Target: a mean nearest-neighbour distance of 2.521 Å ± 0.002 Å for Al10Co2Cu2Ir (P4mm), by adjusting the biaxial strain in the (001) plane. Calculations: RPBE, SIESTA. Runs are restricted to 0, +1, +2 and +3 %, and no other settings can be requested.

Starting at 0 %, the result is 2.507 Å. Stretching a crystal usually moves its atoms apart. With the value so far too low, the search continues at +1 %, which yields 2.521 Å. That is close enough to the target of 2.521 Å, and no further runs are needed.